This search looks for the biaxial strain in the (001) plane that brings the minimum direct gap of WMoO6 (P4cc) to 0.689 eV, with a tolerance of 0.010 eV, using LDA calculations run in VASP. These calculations start from structures that had previously been relaxed with PBEsol. Only the settings -1, -0.5, 0, +0.5 and +1 % were available for the runs.

We begin at 0 %, which yields 0.740 eV. The first value is too high. A run at -0.5 % is needed to establish the direction, and it gives 0.783 eV. A straight line through the last two runs reaches the target at about +0.59 %. The nearest available setting is +0.5 %, which gives 0.692 eV. This is within the tolerance of the target, so the search ends here.